## Which of the films with (100) faces has the ionisation energy I want?

Using PBE in GPAW 26.7.0 with local orbitals, I searched 11 films with (100) faces for an ionisation energy of 8.32 eV, within 0.10 eV, one calculation at a time. Here is the band gap of each candidate, as found in earlier calculations.

<table>
<tr><th>candidate</th><th>crystal structure</th><th>film</th><th>band gap (eV)</th></tr>
<tr><td>SiO2(100)</td><td>rutile</td><td>12.7 Å</td><td>4.5</td></tr>
<tr><td>Ga5Sb4As(100)</td><td>Imm2</td><td>8.7 Å</td><td>0.7</td></tr>
<tr><td>LiBeAs(100)</td><td>–</td><td>9 Å, Li at the surface</td><td>1.5</td></tr>
<tr><td>In2Se3(100)</td><td>Imm2</td><td>8.3 Å</td><td>1.6</td></tr>
<tr><td>ZnSnO3(100)</td><td>C2/m</td><td>10.4 Å</td><td>1.5</td></tr>
<tr><td>LiBeP(100)</td><td>P4/nmm</td><td>5.4 Å</td><td>1.1</td></tr>
<tr><td>ZrSiO4(100)</td><td>I-4m2</td><td>7.5 Å</td><td>3.0</td></tr>
<tr><td>Li3AgBrCl3(100)</td><td>I4mm</td><td>5.2 Å</td><td>3.2</td></tr>
<tr><td>CaPbB4C4(100)</td><td>I422</td><td>10.8 Å</td><td>0.6</td></tr>
<tr><td>Bi2SeO2(100)</td><td>I4/mmm</td><td>7.9 Å</td><td>1.4</td></tr>
<tr><td>BaS2(100)</td><td>Cmmm</td><td>8.6 Å</td><td>1.0</td></tr>
</table>

To pick the next candidate, I leaned on a pattern seen in earlier results for films with (100) faces: where the band gap is larger, the ionisation energy is mostly higher as well.

The search opens with ZrSiO4(100), whose ionisation energy turns out to be 5.83 eV. Falling short of the target, I turned to a crystal with a larger band gap, SiO2(100) at 4.5 eV. It gives 8.35 eV. That value is what I was looking for, so the search ends with this crystal.